Which strain along [100] under uniaxial stress gives HfSnO4 (Cmmm) a band gap of 2.05 eV, within 0.02 eV? Runs with optB88-vdW in CP2K settle it. The search is limited to -2.4, -1.2, 0, +1.2 and +2.4 %, as runs at other settings are not possible.

First run: 0 %, result 2.13 eV. The result is too high, and a single run cannot tell which way to move. At +2.4 % it is 1.98 eV.

The last two results, joined by a straight line, hit the target at about +1.3 %. A run at +1.2 %, the nearest setting, gives 2.05 eV. This is within the tolerance of the target, so the search ends.